## Hunting through crystals that contain indium for a target band gap

Which of 8 crystals that contain indium has a band gap of 1.80 eV, within 0.04 eV? I calculated the band gap with HSE06+D3(BJ) in VASP, one candidate at a time. The structures themselves come from an earlier relaxation with PBE.

Each candidate's mean atomic mass was available before the search:

| candidate | structure | mean atomic mass (u) |
|---|---|---|
| Al2InN3 | Cmc2_1 | 35.1 |
| AlGaIn2AsP3 | Pm | 61.8 |
| In6As3P2N | P31m | 82.5 |
| AlInS3 | P6_3/mmc | 47.6 |
| GaIn2AsP2 | P3m1 | 72.7 |
| AlIn3P4 | Amm2 | 61.9 |
| Al3InSb4 | P-43m | 85.4 |
| Al2In2AsP3 | R3m | 56.4 |

Earlier results for crystals that contain indium show that those with a higher mean atomic mass mostly have a smaller band gap, and I used this to guide my choice.

The first candidate is Al2InN3, and its band gap comes out as 3.37 eV. The result is above the target, so I picked AlIn3P4, whose mean atomic mass is higher at 61.9 u. It gives 1.78 eV. This crystal fits the target of 1.80 eV, and I stopped there after two runs.